### A search among crystals that contain carbon for a given elastic constant C12

The question here is which of 11 crystals that contain carbon has an elastic constant C12 of 76 GPa, within 4 GPa. The elastic constant C12 is calculated one candidate at a time with PBEsol in the unnamed plane-wave code.

Earlier calculations provide the volume per atom for every candidate, as summarised below.

```
candidate    structure  volume per atom (Å³)
ZrV2C3          I4/mmm                 10.17
Si4SnC5            I-4                 11.26
TaWMoC2            R3m                 11.83
TiC        zinc blende                 12.86
NbAlC2            R-3m                 10.34
HfTiAsC         P4/mmm                 14.99
YB2C2           P4/mbm                  9.97
MgTi4InC2        P-6m2                 14.92
TiMoSiC         P6_3mc                 12.47
NbAlWC           P-6m2                 13.66
Nb3AlC2       P6_3/mmc                 13.20
```

Among crystals that contain carbon, a larger volume per atom has mostly gone together with a lower elastic constant C12 in earlier results. The search uses this as a guide. For NbAlC2, the first crystal calculated, the result is 132 GPa. The result lies above the target. We therefore move to a larger volume per atom and calculate TiMoSiC (12.47 Å³), which yields 133 GPa. Against expectation, the result for TiMoSiC is further off. The volume per atom is only a rough guide, and the search proceeds. Since the value is too high, the next candidate is MgTi4InC2, with a larger volume per atom of 14.92 Å³. Its result is 75 GPa. This is the crystal that was looked for, so the search ends here.